In this example we search 11 crystals of space group P4mm that contain molybdenum for one with a shear modulus of 63.2 GPa, within 3.0 GPa. Each candidate's shear modulus is calculated in turn with PBEsol in the unnamed plane-wave code. Earlier calculations provide the following values of the formation energy for the candidates.

| candidate | formation energy (eV/atom) |
|---|---|
| PtRhMo2 | -0.172 |
| CuRuMo2 | 0.222 |
| HfTi2MoN4 | -1.479 |
| TiCo3Rh3Mo | -0.325 |
| TiAlWMo | -0.198 |
| TaW2Mo | -0.113 |
| AlRhRuMo | -0.469 |
| TaWMo2N2 | -0.569 |
| AlNiRuMo | -0.306 |
| TiMoGe2 | -0.363 |
| CoCu2Mo | 0.143 |

Earlier results for crystals of space group P4mm that contain molybdenum show that those with a higher formation energy mostly have a lower shear modulus. We use this to guide our choice.

We start with TiAlWMo, whose shear modulus comes out as 96.1 GPa. The result is above the target, so the next candidate should have a higher formation energy. We choose CuRuMo2, with 0.222 eV/atom, and get 63.1 GPa. That falls within the tolerance, so the search among the crystals is complete.